I ask at which biaxial strain in the (001) plane the mean nearest-neighbour distance of FePO4 (Cmcm) reaches 1.6129 Å, within 0.0005 Å, and answer it with PBE calculations in VASP. I can only run calculations at the following settings: -2, -1, 0, +1 and +2 %.

At 0 % the result is 1.6105 Å.

Because stretching a crystal usually moves its atoms apart, a value that is too low tells me which side to search. I choose +2 % and obtain 1.6159 Å.

The linear estimate through the last two points is +0.9 %. Taking the nearest available setting, +1 %, I obtain 1.6132 Å.

This is within the tolerance, so I stop here.